### A survey of crystals of the Cu3Au type that contain zinc in search of a wanted volume per atom

Which of 11 crystals of the Cu3Au type that contain zinc has a volume per atom of 14.9 Å³, within 0.6 Å³? We answer this by calculating candidates one by one with PBE in VASP 6.6.1.

For each candidate, the mean atomic mass is known in advance, as listed here.

| candidate | mean atomic mass (u) |
|---|---|
| KZn3 | 58.81 |
| BaZn3 | 83.37 |
| Zn3Cl | 57.90 |
| ZnBr3 | 76.27 |
| ZnSb3 | 107.67 |
| TiZn3 | 61.00 |
| ZnO3 | 28.34 |
| ZnMo3 | 88.31 |
| Zn3O | 53.03 |
| Zn3S | 57.05 |
| Sr3Zn | 82.06 |

For crystals of the Cu3Au type that contain zinc, a higher mean atomic mass mostly goes with a larger volume per atom, as earlier results show. We use this to choose among the candidates.

1. Starting with Sr3Zn, we obtain 41.5 Å³.
2. Being above the target, this points to a lower mean atomic mass, so we try ZnO3 at 28.34 u. It yields 9.8 Å³.
3. Being below the target, this points to a higher mean atomic mass, so we try Zn3O at 53.03 u. It yields 13.5 Å³.
4. Joining the two most recent results by a straight line, the target should lie at a mean atomic mass of roughly 62.37 u. We therefore try TiZn3 (61.00 u) and obtain 15.1 Å³.

The result agrees with 14.9 Å³ within the tolerance, so this is the crystal that was sought.